A worked search: refractive index at 193 nm across crystals of four elements

In this example we search 12 crystals of four elements for one with a refractive index at 193 nm of 2.399, within 0.040. Each candidate's refractive index at 193 nm is calculated in turn with TASK in VASP 6.6.1. These calculations start from crystal structures that had been relaxed with another method, namely r2SCAN. Earlier calculations provide the following values of the band gap for the candidates.

```
candidate,structure,band gap (eV)
Ba2HfTiO6,P4/mmm,2.69
Ba2HfNbO6,P4/mmm,0.00
Ba2NbSnO6,Fm-3m,0.00
Ba2PdPbO4,I4/mmm,0.00
La2AlInO6,R-3,5.76
Mg2Zn3TeS4,R3m,1.66
NbSnPb2O6,P4/mmm,0.00
La2AlGaO6,R-3,5.57
ZnCu2GeS4,I-4,1.43
Cu2HgGeS4,I-42m,0.68
HfSnPb2O6,P4/mmm,3.84
AlGa4In3Sb8,Pm,0.18
```

In earlier results for crystals of four elements, the band gap and the refractive index at 193 nm mostly rise together, with a larger band gap going with a higher refractive index at 193 nm. This tells us which candidate to pick. We begin with Ba2PdPbO4, which gives a refractive index at 193 nm of 1.767. Since the value is too low, we look for a larger band gap. Ba2HfTiO6 has 2.69 eV, and its result is 1.875. We are below the target, so we go to La2AlGaO6, whose band gap is larger at 5.57 eV. This gives 2.577. We are above the target, so we go to HfSnPb2O6, whose band gap is smaller at 3.84 eV. This gives 2.208. Here the search finishes, and it has not turned up the crystal we wanted. Based on our results and on the rule used to choose candidates, a band gap between 3.84 eV and 5.57 eV would be expected, but none of the candidates still untried has one. Of everything we computed, La2AlGaO6's value of 2.577 was the closest.